## Tuning the maximum zone-centre phonon frequency without LO shift of SrTiO3 (cubic perovskite) by pressure

Using VASP with PBEsol, runs at several values of the pressure are made until the maximum zone-centre phonon frequency without LO shift of SrTiO3 (cubic perovskite) is within 2 cm⁻¹ of 557 cm⁻¹. Runs are available only at the following settings: 0, 2, 4 and 6 GPa.

The search starts at 0 GPa, which gives 533 cm⁻¹. A first run at the edge of the range gave too low a value. There is nothing further out to try, so the search moves inward to 4 GPa, which yields 557 cm⁻¹. That falls within the tolerance, which completes the search in two runs.